I want to know at what pressure the mean nearest-neighbour distance of Ti2SiGe (Pmmm) comes to 2.616 Å, within 0.003 Å, and I determine this from PBE calculations run in VASP. Only the following settings can be run: 0, 5, 10 and 15 GPa.

Starting point: 0 GPa, with a result of 2.637 Å. It is known that pressure usually brings the atoms closer together. The value I have is too high, so I stepped to 10 GPa on the appropriate side and obtained 2.599 Å. From the last two runs, a linear estimate points to about 5.5 GPa, so I chose 5 GPa as the nearest available setting. It gives 2.617 Å. That meets the target within tolerance. I ended the search after three runs.

Below is a summary of each run mentioned so far, kept in the order they were made.

| pressure (GPa) | mean nearest-neighbour distance (Å) |
|---|---|
| 0 | 2.637 |
| 10 | 2.599 |
| 5 | 2.617 |